Which crystal, of 12 crystals of space group P-4m2, reaches an effective electron mass of 1.051 mₑ, within 0.020 mₑ? Candidates are calculated singly with r2SCAN+rVV10 in VASP 6.6.1.

The table lists the band gap of each candidate, taken from earlier calculations.

| candidate | band gap (eV) |
|---|---|
| GeSiC2 | 1.759 |
| Mg2TeS | 2.130 |
| Si3Ge | 0.506 |
| SiGe3 | 0.561 |
| TiSiC2 | 0.803 |
| GaBP2 | 0.646 |
| LiAlI4 | 0.395 |
| In2AsP | 0.560 |
| SiPbC2 | 1.082 |
| ZrHf3O8 | 4.950 |
| CdHgBr4 | 2.083 |
| Zr3HfSe8 | 0.677 |

Earlier results for crystals of space group P-4m2 suggest that a larger band gap usually comes with a larger effective electron mass. The search uses this.

The search starts with Mg2TeS, which gives 0.286 mₑ. Too low. Next comes ZrHf3O8, with a larger band gap of 4.950 eV. Result: 1.039 mₑ. This is the crystal that was looked for, so the search ends.